Here the biaxial strain in the (0001) plane is varied until the calculated maximum zone-centre phonon frequency without LO shift of Ba2LaTaO6 (R-3) lies within 3.0 cm⁻¹ of 748.8 cm⁻¹. All runs use r2SCAN in the unnamed code. No runs can be made between the listed settings, which are 0, +1.5, +3 and +4.5 %.

At 0 %, the starting point, the result is 785.0 cm⁻¹. With the starting setting at the edge of what is available and its result above the target, the search can only proceed in one direction. It moves to +3 %, where the calculation returns 749.5 cm⁻¹. With this, the target of 748.8 cm⁻¹ is met within the tolerance, and no further runs are needed.